Finding the strain along [100] under uniaxial stress that sets the minimum direct gap of BaMgTe2O7 (Ama2)

Which strain along [100] under uniaxial stress gives BaMgTe2O7 (Ama2) a minimum direct gap of 2.99 eV, within 0.01 eV? Runs with LAK in VASP are used to find it. The input structures had been relaxed with r2SCAN. Runs are available only at -3, -1.5, 0, +1.5 and +3 %.

The first setting is +3 %. It gives 2.86 eV.

The starting setting was the most extreme one available. Its value fell short of the target. Settings on the far side do not exist, so the search moved the other way. With 0 %, the value is 2.99 eV.

The search finished after two runs. The last result is within the tolerance.